For AgCl (rock salt), the entropy at 298 K depends on the share of Ag replaced by Na. The aim is to find the setting that gives 47 J/(K·mol of atoms) within a tolerance of 1 J/(K·mol of atoms), and PBEsol calculations in Quantum ESPRESSO are used for this. Only a limited set of settings is available for the calculations, namely 0, 25, 50 and 100 %.

The search is begun at 25 %, where 44 J/(K·mol of atoms) is found.

The value falls short of the target, but one run does not show which way to go. A further run at 50 % is made, and 42 J/(K·mol of atoms) is obtained.

Since the previous step was in the wrong direction, 0 % is tried next. The result is 47 J/(K·mol of atoms).

This value is accepted, as it lies within the tolerance of the target.